## Finding a wanted density among crystals of space group Cm

Among 10 crystals of space group Cm, I searched for one with a density of 9.726 g/cm³, within 0.100 g/cm³. The calculations used PBE+D3(BJ) in the unnamed code, one candidate per run.

For all candidates, the mean atomic mass is known beforehand:

```
candidate,mean atomic mass (u)
MoSeS,68.99
W4Te3Se5,126.08
Re2Mo2Te3Se2S3,100.10
P4Se5S,55.08
Zr2Se3S,75.24
NbMoSe4,84.12
BiSb3Te4Se2,124.26
Ta2Nb2Te3S5,90.90
W2Mo2SeS7,71.91
Ti2W2Te3S5,83.88
```

Among crystals of space group Cm, a higher mean atomic mass mostly goes with a higher density. That is what earlier results show. It guided my choice here.

Re2Mo2Te3Se2S3 came first. Its density is 8.269 g/cm³. That is too low. So the next candidate has a higher mean atomic mass: BiSb3Te4Se2, at 124.26 u. It gives 6.821 g/cm³. BiSb3Te4Se2 took the result further from the target. That shows the mean atomic mass is only a rough guide. We are below the target, so a crystal with a higher mean atomic mass comes next. For W4Te3Se5, with 126.08 u, the value is 9.744 g/cm³. That settles it, after three runs in total.